# Tuning the volume per atom of BaAu5 (P6/mmm) by strain along [1-100] under uniaxial stress

We searched for the strain along [1-100] under uniaxial stress that brought the volume per atom of BaAu5 (P6/mmm) to 21.54 Å³, to within 0.02 Å³, using PBEsol calculations in VASP 6.6.1. Only a fixed set of settings was available for the simulations: 0, +1.5, +3 and +4.5 %.

Starting at 0 %, the calculation returned 21.35 Å³. With the current value too low, the search drew on a basic fact: stretching a crystal usually gives it more volume. Following it, the next run was made at +1.5 % and gave 21.42 Å³. According to a linear estimate from the last two points, the target lay at about +4.1 %. The run at +4.5 %, the nearest setting, gave 21.66 Å³. A linear estimate from the last two runs put the target near +3.0 %, so the run was made at +3 %, the closest setting available. It gave 21.54 Å³. This matched 21.54 Å³ closely enough, and the search was complete.